Which strain along [001] under uniaxial stress brings the density of AlF3 (ReO3 type) to 2.899 g/cm³, within 0.007 g/cm³? Calculations with PBEsol in Quantum ESPRESSO can answer this. The available settings are limited to -1.5, 0, +1.5 and +3 %, so the answer has to be taken from among these.

At +3 %, the calculation gives 2.887 g/cm³.

At this point the result is too low. It is known that stretching a crystal usually lowers its density, so the search moves to 0 %. This gives 2.955 g/cm³.

Since the target is bracketed by 0 % and +3 %, I tried +1.5 %, which lies between them, and obtained 2.921 g/cm³.

The search ends without a suitable setting. The target of 2.899 g/cm³ lies between the results for +1.5 % and +3 %, which are neighbouring settings, but neither result falls within the tolerance. The closer of the two is +3 %, with 2.887 g/cm³. A linear interpolation between the two results reaches the target at roughly +2.5 %.